To find the thickness of a film with (11-20) faces that gives ZnCd3Te2Se2 (P3m1) a band gap of 1.271 eV within 0.050 eV, I ran a series of PBE calculations with VASP 6.6.1. Only a fixed set of settings could be run, namely 4.4, 6.7, 8.9 and 11.1 Å.

My first calculation was made at 4.4 Å and gave 2.261 eV. At the extreme setting used first, the result came out too high. This left settings on one side only, and the following run, at 8.9 Å, gave 1.509 eV.

That step moved toward the target without reaching it. The next run, further on at 11.1 Å, gave 1.256 eV. This is within the tolerance, so the search ended there after three runs.

All of the calculations discussed above are summarised in the following table in order of execution.

| thickness (Å) | band gap (eV) |
|---|---|
| 4.4 | 2.261 |
| 8.9 | 1.509 |
| 11.1 | 1.256 |